Finding a crystal with a set formation energy among crystals of space group P4mm

We have 9 crystals of space group P4mm and want one with a formation energy of -3.177 eV/atom, allowing 0.090 eV/atom. Calculations with PW91 in VASP 6.6.1 are made for one candidate at a time. Below is the volume per atom of each candidate, taken from earlier calculations.

| candidate | volume per atom (Å³) |
|---|---|
| BaTiO3 | 13.3 |
| WMoO6 | 14.4 |
| Na2Re2AsP | 19.0 |
| Y2Zn2AuPt | 20.2 |
| NaTiO3 | 13.6 |
| KTiO3 | 15.5 |
| SrHfCu2Sb4 | 23.7 |
| Hf2CdAg | 20.9 |
| Zn4SnTe4Se | 28.7 |

Earlier results for crystals of space group P4mm show that those with a larger volume per atom mostly have a higher formation energy. We use this to guide the choice.

The search opens with NaTiO3. Its formation energy is -2.271 eV/atom. The value lies above the target. Moving to a smaller volume per atom, we calculate BaTiO3, whose volume per atom is 13.3 Å³, and get -3.208 eV/atom. This is the crystal we were looking for, and the search ends here after two runs.